### Matching the Fermi velocity of AlRh (CsCl type) to a target by changing the pressure

The aim is to find the pressure at which AlRh (CsCl type) has a Fermi velocity of 5.803 ×10⁵ m/s, to within 0.010 ×10⁵ m/s. Calculations use AM05 in VASP 6.6.1. Only the settings 0, 1.5, 3, 4.5 and 6 GPa can be used.

A first calculation at 0 GPa yields 5.740 ×10⁵ m/s.

The first run used a setting at one end of the range. Its result was too low. Only settings on one side remain, so the next run uses 1.5 GPa. It gives 5.801 ×10⁵ m/s. This value is within the tolerance of the target. The search took two runs in total.